**Candidate search for a given band gap among crystals of space group P3m1 that contain phosphorus**

Target: a band gap of 1.91 eV, within 0.04 eV, among 11 crystals of space group P3m1 that contain phosphorus. Candidates are calculated one at a time with G0W0@PBE in VASP 6.6.1. The calculations use structures relaxed earlier with PBEsol.

The table lists the mean atomic mass of each candidate, known beforehand.

| candidate | mean atomic mass (u) |
|---|---|
| AlBPN | 20.69 |
| Ga3As2P | 65.00 |
| Al6As5P | 47.29 |
| In2AsP | 83.88 |
| Al2InAsP2 | 50.94 |
| Ga2B2PN3 | 29.26 |
| AlIn2P3 | 58.26 |
| GaAlP2 | 39.66 |
| Al3As2P | 43.63 |
| Al2SbP | 51.67 |
| AlGa3P4 | 45.01 |

Earlier results for crystals of space group P3m1 that contain phosphorus show that those with a higher mean atomic mass mostly have a smaller band gap. This guides the choice of candidates.

First candidate: Al6As5P. Its band gap is 2.02 eV.

A candidate with a higher mean atomic mass should bring the value down. The next one is Al2InAsP2, whose mean atomic mass is 50.94 u, and it gives 1.93 eV.

This crystal satisfies the search for 1.91 eV. Total: two runs.